The question is at which thickness of a film with (100) faces the minimum direct gap of Na2BiSbO4 (C2) reaches 2.0 eV, within 0.1 eV. I answered it with PBE calculations in VASP 6.6.1. For this I'm restricted to runs at 5.9, 8.8, 11.8 and 14.7 Å.

I started at 8.8 Å and got 1.8 eV. That is too low, and one run doesn't tell me which way to go, so I made a second run at 14.7 Å. It gives 1.5 eV. That moves the value the wrong way, so I went to 5.9 Å instead. The result is 2.1 eV. That meets the target within the tolerance, after three runs.